### Picking out one of the crystals of the Cu3Au type that contain copper by its density

Using VASP with PBEsol, I went through 10 crystals of the Cu3Au type that contain copper one at a time to find one with a density of 8.9 g/cm³, within 0.2 g/cm³. For reference, the mean atomic mass of each candidate, known beforehand:

```
candidate  mean atomic mass (u)
AlCu3                        54
GdCu3                        87
Cu3Au                        97
Mn3Cu                        57
Cu3Pt                        96
In3Cu                       102
Al3Cu                        36
CuAu3                       164
Cu3Pd                        74
CdCu3                        76
```

Among crystals of the Cu3Au type that contain copper, a higher mean atomic mass has mostly gone with a higher density in earlier results, so the search uses that as a guide.

1. The first run is for AlCu3: 7.5 g/cm³.
2. The result is below the target, so the next candidate should have a higher mean atomic mass. Cu3Pd has 74 u and comes out at 10.1 g/cm³.
3. A straight line through the last two results puts the target at a mean atomic mass of about 65 u. Among the remaining candidates, Mn3Cu comes nearest, at 57 u. It gives 9.0 g/cm³.

This crystal fits the target of 8.9 g/cm³. The search ends here.